Using PBEsol in Quantum ESPRESSO, we calculate the density of states near the Fermi level of 11 films that contain tungsten one at a time until one reaches 1.337 states/eV per atom, within 0.020 states/eV per atom. We begin from the mean nearest-neighbour distances obtained in earlier calculations, shown for each candidate in the table that follows.

| candidate | crystal structure | film | mean nearest-neighbour distance (Å) |
|---|---|---|---|
| W4Mo(100) | C2/m | 6.4 Å | 2.61 |
| HfWO4(010) | Cmmm | 6.9 Å | 1.97 |
| WSiGe(100) | I4mm | 8.1 Å | 2.58 |
| HfWN2(10-10) | P-3m1 | 5.0 Å | 2.09 |
| WMoC(100) | Pca2_1 | 12.1 Å | 2.07 |
| Nb2W3(010) | Fmmm | 6.8 Å | 2.72 |
| W2Mo3(100) | C2/m | 12.8 Å | 2.61 |
| TaWMo(010) | Fmm2 | 11.3 Å | 2.70 |
| Ta2W2Mo(010) | Cm | 9.0 Å | 2.68 |
| Ta2W(010) | Fmmm | 9.2 Å | 2.73 |
| In3W(111) | – | 9 Å, W at the surface | 2.82 |

For films that contain tungsten, earlier results indicate that the mean nearest-neighbour distance and the density of states near the Fermi level mostly rise together, with a larger mean nearest-neighbour distance going with a higher density of states near the Fermi level. We let this guide the search. Beginning with HfWN2(10-10), we find a density of states near the Fermi level of 0.484 states/eV per atom. The result is too low, so we pick Ta2W(010), which has a larger mean nearest-neighbour distance of 2.73 Å. Its calculation gives 0.980 states/eV per atom. That is too low, so the next candidate should have a larger mean nearest-neighbour distance: In3W(111), with 2.82 Å, which gives 1.323 states/eV per atom. This crystal satisfies the target of 1.337 states/eV per atom, which ends the search.